Here we search for one setting. What pressure brings the mean nearest-neighbour distance of ZnCO3 (R-3c) to 1.428 Å? We accept any result within 0.001 Å. The runs use VASP 6.6.1 with PBEsol. The answer must come from the settings we can actually run. Those are 0, 5, 10, 15 and 20 GPa, and only those.

Run one, at 5 GPa, gives 1.447 Å. We are too high at the moment. Recall that pressure usually brings the atoms closer together. This points us to 10 GPa, which gives 1.440 Å. A linear estimate from the last two runs puts the target near 18.6 GPa. We take the closest setting we have, 20 GPa. The result is 1.427 Å. The result lies within the tolerance. The search is over after three runs.